**Looking among crystals that contain sulfur for one with the wanted longitudinal speed of sound**

Using PBEsol in VASP, the longitudinal speed of sound of 13 crystals that contain sulfur is calculated one at a time until one comes to 4.7 km/s, within 0.1 km/s. From earlier calculations, the volume per atom of each candidate is already known. Here they are:

\begin{tabular}{lrr}
\hline
candidate & structure & volume per atom (Å³) \\
\hline
Pb6SeS5 & P-3m1 & 26.1 \\
Mg3ZnS4 & P-43m & 21.7 \\
Zn4HgS5 & R3m & 20.4 \\
CsTlP2S6 & Imm2 & 26.8 \\
TiS2 & Fd-3m & 18.5 \\
Be2SeS & I-42d & 15.5 \\
Y2Tl2TeS3 & Cm & 26.9 \\
Zn3TeS2 & P3m1 & 22.0 \\
Ni3Pb2S2 & R-3m & 17.2 \\
Na3ScIn2S6 & C2/m & 20.5 \\
ZnS & wurtzite & 19.2 \\
Pb5Se3S2 & I4/mmm & 27.4 \\
B2CS & I-42d & 8.7 \\
\hline
\end{tabular}

Among crystals that contain sulfur, a larger volume per atom has mostly gone with a lower longitudinal speed of sound in earlier results. That helped decide which candidate to try.

Starting with Y2Tl2TeS3, the result was 3.5 km/s. Too low, so the search moved to a smaller volume per atom. The next candidate, Pb6SeS5 with 26.1 Å³, gave 3.6 km/s. That is too low, so the next candidate has a smaller volume per atom: Mg3ZnS4, with 21.7 Å³. It gave 6.0 km/s. From the two latest results, a straight line suggests a volume per atom of roughly 24.1 Å³. Among the remaining candidates, Zn3TeS2 is closest with 22.0 Å³. Its result was 4.6 km/s. Since that is close enough to 4.7 km/s, this crystal is the one the search was meant to find, and the search ends after four runs.